We have 15 sheets that contain antimony. We want one whose ionisation energy is 4.982 eV, give or take 0.040 eV. Candidates are calculated one by one with rev-vdW-DF2 in VASP.

Earlier calculations give the mean nearest-neighbour distance of each candidate. They are listed below.

```
candidate	form	mean nearest-neighbour distance (Å)
BiSbTe3	single layer	3.07
SnBiSbTe4	single layer	3.09
Ge3Sb2O9	single layer	1.79
BiSbSe3	single layer	2.87
BiSb3Te6	single layer	3.04
Ge2Sb2S5	single layer	2.69
Sb4Te5Se	single layer	3.01
BiSb5Te9	single layer	3.04
Sb2S2O	2 layers	2.31
Sb6Te7Se2	2 layers	2.94
Sn2BiSb3Te8	2 layers	3.07
PbSb2Te4	parallel, Te over Sb	3.10
Sb2Se3	single layer	2.73
Sb4Te3Se3	2 layers	2.91
GeBiSbTe4	2 layers	3.02
```

We use a rule from earlier results for sheets that contain antimony. A larger mean nearest-neighbour distance usually comes with a lower ionisation energy. This guides the choice.

We begin with Sb2Se3. It gives 5.398 eV.

Too high. The next candidate should have a larger mean nearest-neighbour distance. We take BiSbTe3 (3.07 Å), which gives 5.304 eV.

A larger mean nearest-neighbour distance should bring the value down. So we try PbSb2Te4, at 3.10 Å. The result is 5.007 eV.

The search ends here. This crystal is the one.